Among 11 crystals that contain titanium, we look for a density of states near the Fermi level of 0.453 states/eV per atom within 0.020 states/eV per atom, running optB88-vdW calculations in CP2K for one candidate at a time. These calculations start from structures that we relax beforehand with PBEsol. We already know the mean atomic mass of all candidates, as the following table shows.

\begin{tabular}{lrr}
\hline
candidate & structure & mean atomic mass (u) \\
\hline
ZrTi3Si2Ge2 & Pmm2 & 54.53 \\
TiVSi4 & Amm2 & 35.19 \\
HfTi2N3 & I4/mmm & 52.71 \\
Ti5C2N3 & C2/m & 30.54 \\
TiHgPd2 & Heusler & 115.32 \\
Ti2Nb3CN4 & Immm & 44.25 \\
Ti5Al2C3 & R-3m & 32.93 \\
HfTi & Pmm2 & 113.18 \\
TiAl4Mo & Amm2 & 41.96 \\
HfTi2TaSi4 & Pmmm & 70.94 \\
TiTaRu2 & P4/mmm & 107.74 \\
\hline
\end{tabular}

Among crystals that contain titanium, a higher mean atomic mass mostly goes with a higher density of states near the Fermi level, according to earlier results. The search uses this to pick candidates. First we calculate HfTi2N3 and obtain 0.362 states/eV per atom. The result is too low, so we move to a crystal with a higher mean atomic mass: HfTi2TaSi4, with 70.94 u. It gives 0.542 states/eV per atom. A linear estimate from the last two results suggests a mean atomic mass of roughly 61.93 u. The closest remaining candidate is ZrTi3Si2Ge2, with 54.53 u, whose calculation yielded 0.462 states/eV per atom. This crystal meets the criterion, and the search closes.